Question: at what shear strain between [0001] and [1-100] is the mean nearest-neighbour distance of GaAs (wurtzite) equal to 2.4481 Å, within 0.0006 Å? Method: bond-order calculations with LAMMPS 22 Jul 2025. Keep in mind that runs can be done at 0, +1.8, +3.6 and +5.4 % and nowhere in between.

We start at 0 % and get 2.4526 Å. The first result, taken at an end of the range, was too high. That leaves settings on one side only, so we go on with +1.8 %, which yields 2.4480 Å. The result is within the tolerance, so no more runs are needed. The search took two runs.